A target transverse speed of sound among crystals that contain cadmium

Which of 13 crystals that contain cadmium has a transverse speed of sound of 1.87 km/s, within 0.04 km/s? We calculate the transverse speed of sound for one candidate at a time, with Stillinger-Weber in LAMMPS.

Here is the volume per atom of each candidate, as known from earlier calculations.

```
candidate	structure	volume per atom (Å³)
Cd5Hg3SeS7	P3m1	25.3
Zn6CdTe5Se2	R3m	27.4
Zn2CdHg3Te3S3	Cm	27.4
Cd4HgSe5	I-4m2	27.8
Zn2Cd4TeS5	P3m1	24.5
Cd4Te3S	Pmm2	31.5
Zn3Cd2HgS6	P1	22.3
Zn2Cd3Te5	R3m	31.6
Cd4SeS3	P-43m	25.5
ZnCdSeS	Pmm2	23.7
Cd5SeS4	Cm	25.4
ZnCd2HgS4	P1	23.6
Zn2Cd3Hg3Se8	Cmm2	26.6
```

Earlier data on crystals that contain cadmium show a trend. Those with a larger volume per atom mostly have a lower transverse speed of sound. We let this trend guide the search.

The search begins with ZnCdSeS, at a transverse speed of sound of 2.69 km/s.

We need a lower value, so we move to a larger volume per atom. Cd4Te3S has 31.5 Å³ and gives 2.00 km/s.

Too high. Zn2Cd3Te5 has a larger volume per atom, 31.6 Å³. Its result is 1.87 km/s.

This crystal meets the target. No further calculation is needed.